I sought the biaxial strain in the (110) plane at which the strain normal to the plane of ZnGeP2 (I-42d) reaches 0.553 % within 0.050 %, using LDA calculations in CP2K 2026.2. Calculations can be carried out only at the following settings: -1, -0.5, +0.5 and +1 %.

The first run, at +0.5 %, gave -0.270 %. Given that a crystal that is stretched in a plane usually gets thinner across it, and that the value so far was too low, the appropriate next setting was -0.5 %. At this setting I found 0.279 %. From a linear estimate through the last two points, the target should lie at roughly -1.00 %. I chose -1 % as the nearest available setting, which gave 0.574 %. With this value inside the tolerance, I stopped the search after three runs in total.